Using FLEUR with PBEsol, candidates from 12 crystals that contain tantalum are calculated one by one until the density of states at the Fermi level matches 0.868 states/eV per atom within 0.060 states/eV per atom. Each candidate's mean atomic mass is given below. It does not need to be calculated:

```
candidate          mean atomic mass (u)
TaRu2W (Heusler)                 141.73
TaAlRu2 (Heusler)                102.52
TiTa (Cmmm)                      114.41
TaMoC2 (R-3m)                     75.23
Sr2TiTaO6 (Fm-3m)                 50.01
Ca2TiTaO6 (Fm-3m)                 40.50
TiTaRu2 (Heusler)                107.74
ScTaRu2 (Heusler)                107.01
TiTaAl4Ni2 (Pmm2)                 56.77
TaWC2 (R-3m)                      97.20
TaAl2Ir (I-4m2)                  106.78
Ta4CoRu (P4/mmm)                 147.30
```

The choice is guided by earlier results for crystals that contain tantalum, where a higher density of states at the Fermi level is mostly found together with a higher mean atomic mass.

1. The first candidate is ScTaRu2, with a density of states at the Fermi level of 0.112 states/eV per atom.
2. Too low. A higher mean atomic mass is needed, so Ta4CoRu (147.30 u) is next, giving 1.020 states/eV per atom.
3. Next, a linear estimate from the last two results gives a mean atomic mass of about 140.56 u, so TaRu2W (141.73 u) is calculated. It gives 1.982 states/eV per atom.
4. Against the rule of thumb, TaRu2W takes the result further from the target. Clearly mean atomic mass is not the only factor, and the search continues. With the value above the target, TiTaRu2 is chosen for its lower mean atomic mass of 107.74 u. It yields 0.838 states/eV per atom.

The search among the candidates therefore ends with this crystal, whose result lies within the tolerance.